**Search for the biaxial strain in the (11-20) plane that yields a target density in TiTaSi2C4 (P3m1)**

The biaxial strain in the (11-20) plane required for the density of TiTaSi2C4 (P3m1) to reach 5.85 g/cm³, within a tolerance of 0.01 g/cm³, is located by a series of PET-OMAD-S runs in UPET 0.3.1. Only the settings -1.6, -0.8, 0, +0.8 and +1.6 % were accessible to the calculations.

At 0 %, a value of 5.79 g/cm³ is obtained. The value obtained so far was too low. Since stretching a crystal usually lowers its density, the search was moved to −0.8 %, where 5.85 g/cm³ was obtained. The tolerance is therefore satisfied, and the search was completed after two runs.